Solution: the biaxial strain in the (010) plane needed for a given mean nearest-neighbour distance of Cd2TeS (Cm)

The task is to find the biaxial strain in the (010) plane at which Cd2TeS (Cm) has a mean nearest-neighbour distance of 2.626 Å, to within 0.001 Å. The mean nearest-neighbour distance is calculated with PBEsol in VASP. The available settings are 0, +1, +2 and +3 %, and no other values can be run.

At 0 %, the first calculation gives 2.597 Å. The value so far is too low. Since stretching a crystal usually moves its atoms apart, the next setting to try is +1 %, which gives 2.606 Å.

From a straight line through the two latest points, the target should be near +3.2 %. At +3 %, the nearest possible setting, we get 2.626 Å. Since this value lies within the tolerance, no further run is needed.